**Crystals of two elements: screening by density**

The aim is to find, among 13 crystals of two elements, one with a density of 8.516 g/cm³ (tolerance 0.500 g/cm³). Candidates are calculated one by one using LAK in VASP. The mean atomic mass of each candidate is already known and is listed below.

<table>
<tr><th>candidate</th><th>structure</th><th>mean atomic mass (u)</th></tr>
<tr><td>SnO2</td><td>P3_221</td><td>50.24</td></tr>
<tr><td>CuPt</td><td>R-3m</td><td>129.31</td></tr>
<tr><td>TiAl3</td><td>Cu3Au type</td><td>32.20</td></tr>
<tr><td>SiC</td><td>wurtzite</td><td>20.05</td></tr>
<tr><td>GaC</td><td>P6_3/mmc</td><td>40.87</td></tr>
<tr><td>Mg3As2</td><td>P-3m1</td><td>44.55</td></tr>
<tr><td>Ta7Ir</td><td>Pm-3</td><td>182.36</td></tr>
<tr><td>TaW3</td><td>Fm-3m</td><td>183.12</td></tr>
<tr><td>HfAu2</td><td>I4/mmm</td><td>190.81</td></tr>
<tr><td>HfSi</td><td>Cmmm</td><td>103.29</td></tr>
<tr><td>YSb</td><td>zinc blende</td><td>105.33</td></tr>
<tr><td>Al2Au</td><td>antifluorite</td><td>83.64</td></tr>
<tr><td>BaO</td><td>rock salt</td><td>76.66</td></tr>
</table>

Among crystals of two elements, a higher mean atomic mass has mostly gone with a higher density in earlier results. The search used this as a guide.

A first calculation for Ta7Ir returns 16.508 g/cm³.

With the result too high, the next choice is HfSi, which has a lower mean atomic mass (103.29 u). The calculation gives 9.574 g/cm³.

Draw a straight line through the last two results. It reaches the target near a mean atomic mass of 91.23 u. The closest remaining candidate is Al2Au (83.64 u), and it gives 7.572 g/cm³.

The search was closed at this point. Its rule, together with the values found so far, narrows the mean atomic mass of the crystal sought to between 83.64 u and 103.29 u. None of the candidates still untried lies within that range, and the closest result remains Al2Au's, at 7.572 g/cm³.